This section describes a search for the biaxial strain in the (010) plane that brings the minimum direct gap of SnSiO4 (C2) to 2.588 eV, with a tolerance of 0.010 eV. All runs use PBE in GPAW 26.7.0. Only the settings -2.4, -1.2, 0, +1.2 and +2.4 % are available for runs.

Starting at 0 %, the first result is 2.458 eV.

The value obtained so far lies below the target. To determine the direction in which to proceed, a run at -1.2 % is added, and 2.532 eV is obtained.

A linear estimate places the target at about -2.1 %. Since -2.4 % is the nearest setting available, the next run is made there, with a result of 2.582 eV.

The search therefore ends, the target of 2.588 eV having been reached within the tolerance after three runs.